**Electron affinity search among films with (001) faces**

Candidates: 13 films with (001) faces. Target electron affinity 4.1 eV ± 0.1 eV. One calculation per candidate, HSE06@PBE, GPAW. Input structures: relaxed with r2SCAN. Band gap for each candidate, from earlier calculations:

| candidate | crystal structure | film | band gap (eV) |
|---|---|---|---|
| CsI3(001) | Pnma | 5.0 Å | 3.017 |
| NaReO4(001) | I4_1/a | 5.8 Å | 5.413 |
| NaSbO2(001) | C2/c | 10.9 Å | 2.653 |
| SiO2(001) | C2/c | 3.4 Å | 6.743 |
| MgS(001) | rock salt | 15.5 Å | 3.877 |
| AlAs(001) | Pa-3 | 10.4 Å | 1.897 |
| ZnS(001) | P4_2/mnm | 15.2 Å | 3.534 |
| ZnSb(001) | Pbca | 12.1 Å | 0.722 |
| AgBr(001) | rock salt | 14.2 Å | 2.066 |
| SrZrO3(001) | Pnma | 8.6 Å | 5.236 |
| HfO2(001) | P4_2/mnm | 4.8 Å | 4.112 |
| YAsO4(001) | I4_1/a | 5.6 Å | 5.810 |
| BaTeO3(001) | P2_1/m | 6.8 Å | 4.991 |

Guide for the search: in earlier results for films with (001) faces, electron affinity mostly falls as band gap rises, a larger band gap going with a smaller electron affinity.

Run 1, CsI3(001): electron affinity 3.7 eV. This is too low, so the next candidate has a smaller band gap: NaSbO2(001), with 2.653 eV. It gives 2.8 eV. Away from the target with NaSbO2(001), contrary to what band gap suggested. Continuing the search. To bring the result up, ZnSb(001) is calculated next, with a smaller band gap of 0.722 eV. It gives 4.1 eV. That meets the target of 4.1 eV, so this crystal is the one looked for. Stopped after three runs.